Aim: to find the biaxial strain in the (10-10) plane at which the band gap of La2SO2 (P-3m1) reaches 3.25 eV, within 0.02 eV. Method: rSCAN calculations in Quantum ESPRESSO 7.5. No relaxation was performed at this stage. The structures had already been relaxed with PBEsol. The available settings are limited to -1.2, 0, +1.2 and +2.4 %, and each run uses one of these.

First setting: -1.2 %. Result: 3.41 eV.
The first run used an end setting of the range and its result was too high, so only settings on one side remain. The next is +1.2 %, which gives 3.31 eV.
Estimate (straight line through the last two runs): about +2.6 %. Next run at +2.4 %, nearest available. Result: 3.20 eV.
Settings +1.2 % and +2.4 % are neighbours, and the target of 3.25 eV lies between their results. Neither result is acceptable. The closest is that for +2.4 %, namely 3.20 eV, and linear interpolation between the two suggests the target would be met at about +1.9 %.